## A beginner's guide to choosing among crystals that contain zinc by minimum direct gap

The task is to pick, from 11 crystals that contain zinc, the one whose minimum direct gap is 6.29 eV within 0.07 eV. We work through the candidates one by one, using HSEsol in VASP 6.6.1. The geometry of each crystal comes from an earlier relaxation with PBEsol, a separate method.

Each candidate's mean atomic mass is known in advance and appears in the table.

```
candidate    structure  mean atomic mass (u)
Zn2TeSe          P-4m2                  84.3
ZnPb4Te4Se         R3m                 148.4
SrZn2P2          P-3m1                  56.1
Zn3SeS2           P3m1                  56.5
BaZn2P2          P-3m1                  66.0
Zn2TeS             R3m                  72.6
Zn3Hg2Se3S2        R3m                  89.8
MgZn2SeS2         P3m1                  49.7
MgZnNF           P-6m2                  30.7
Sc2ZnSiO6       P2_1/c                  27.9
Zn2HgTe3          P3m1                 119.0
```

For crystals that contain zinc, earlier results suggest that a higher mean atomic mass usually goes with a smaller minimum direct gap. This helps us decide which candidate to try.

The first candidate is Zn2TeS, and its minimum direct gap comes out as 1.17 eV. The result is below the target. Following the rule of thumb, we move to a lower mean atomic mass and choose Sc2ZnSiO6 (27.9 u), which gives 6.28 eV. This is within the tolerance of the target, so this crystal is the one we were looking for.